For GaInP2 (R3m), which biaxial strain in the (0001) plane brings the volume per atom to 23.815 Å³, within 0.070 Å³? We calculate it with GFN1-xTB, using tblite. The available runs are at -2, -1, 0, +1 and +2 % only.

Starting from 0 %, we obtain 24.116 Å³. The current value is too high, and stretching a crystal usually gives it more volume. So the next run uses -1 %. The result is 23.793 Å³. The result matches 23.815 Å³ within the tolerance, which ends the search after two runs.